For Mn2SeS (R-3m), I look for the biaxial strain in the (11-20) plane at which the density comes to 5.54 g/cm³, within 0.01 g/cm³, using PBEsol in the unnamed code. Keep in mind that the setup allows 0, +1.2, +2.4 and +3.6 % and nothing else.

I start at 0 % and get 5.63 g/cm³.

The value so far is too high. Since stretching a crystal usually lowers its density, I move to +2.4 %, which gives 5.44 g/cm³.

Drawing a straight line through the last two results, I expect the target near +1.1 %. I run the nearest available setting, +1.2 %, and get 5.54 g/cm³.

It falls within the tolerance, which ends the search after three runs.